A search over crystals of two elements for a target mean nearest-neighbour distance

Take 13 crystals of two elements. We look for a mean nearest-neighbour distance of 2.55 Å, with a tolerance of 0.04 Å. We calculate one crystal after another with PBE in GPAW 26.7.0. Before any run, we have the mean atomic mass of each candidate. It is listed below.

| candidate | structure | mean atomic mass (u) |
|---|---|---|
| K3Pb | Cu3Au type | 81 |
| MnAs | Pnma | 65 |
| VGa2 | P6_422 | 63 |
| Ge4C | C2/m | 61 |
| WMo6 | C2/m | 109 |
| Cu5Pd | C2/m | 71 |
| CaTe | P6_3/mmc | 84 |
| RhTe2 | CdI2 type | 119 |
| CuPd | CsCl type | 85 |
| AuSn3 | Fm-3m | 138 |
| Mn2Pt | Immm | 102 |
| BP | R-3m | 21 |
| ZnIr | NiAs type | 129 |

For crystals of two elements, a higher mean atomic mass mostly goes with a larger mean nearest-neighbour distance. That is what earlier results show. So it guides which candidate we pick. The first candidate is MnAs. Its mean nearest-neighbour distance comes out at 2.44 Å. The result is too low, so the next mean atomic mass should be higher. Cu5Pd has 71 u. It gives 2.57 Å. This meets 2.55 Å within the tolerance. So the search has found its crystal.